The task is to find which of 13 crystals of three elements reaches a volume per atom of 15.64 Å³ ±0.40 Å³. Candidates are run one by one with PBEsol in the unnamed plane-wave code. The mean atomic mass is already known for each candidate:

| candidate | mean atomic mass (u) |
|---|---|
| NbMoSi4 (P4/mmm) | 50.2 |
| Nb4V2C3 (P-3m1) | 56.6 |
| InTlTe5 (C2) | 136.7 |
| ScCN (C2/m) | 23.7 |
| Co2NF (C2/m) | 37.7 |
| CaNi2Si2 (I4/mmm) | 42.7 |
| Mg5Cd2O7 (C2/m) | 32.7 |
| Ge2CO6 (C222) | 28.1 |
| Fe3Co2Ni2 (Cm) | 57.5 |
| RuMo3Si4 (P-6m2) | 62.7 |
| TaInS2 (P-6m2) | 90.0 |
| Y3AlN4 (R-3m) | 43.7 |
| Au2PdSn3 (R-3c) | 142.7 |

The choice uses a trend from earlier results for crystals of three elements: where the mean atomic mass is higher, the volume per atom is mostly larger too. The first candidate is InTlTe5, with a volume per atom of 33.43 Å³. Too high. A lower mean atomic mass should help, so Mg5Cd2O7 (32.7 u) comes next and yields 10.53 Å³. A linear estimate from the last two points gives a mean atomic mass of about 55.9 u. Nb4V2C3 (56.6 u) is nearest and gives 12.79 Å³. Joining the last two results by a straight line, the target falls at a mean atomic mass of about 86.7 u. Next is TaInS2, at 90.0 u: 20.23 Å³. By a linear estimate the target needs a mean atomic mass of about 69.4 u. I ran RuMo3Si4 (62.7 u), the nearest remaining, and got 14.10 Å³. Short answer: no hit. If the results so far and the search rule hold, the wanted crystal should have its mean atomic mass between 62.7 u and 90.0 u, and the untried candidates all lie outside that range. Closest result: RuMo3Si4 with 14.10 Å³.